Runs with GFN1-xTB in tblite search for the biaxial strain in the (100) plane that brings the density of Al2GaIn2P5 (Cm) to 3.588 g/cm³, within 0.005 g/cm³. The available settings are 0, +0.75, +1.5 and +2.25 %, and nothing in between can be run.

At 0 %, the first result is 3.616 g/cm³.
Because stretching a crystal usually lowers its density, a value that is too high calls for a move toward +1.5 %. There the result is 3.553 g/cm³.
A straight line through the last two runs reaches the target near +0.67 %. The nearest available setting is +0.75 %, which gives 3.585 g/cm³.
This lies within the tolerance. Done in three runs.

The table gives every run, in order of execution.

| strain (%) | density (g/cm³) |
|---|---|
| 0 | 3.616 |
| 1.5 | 3.553 |
| 0.75 | 3.585 |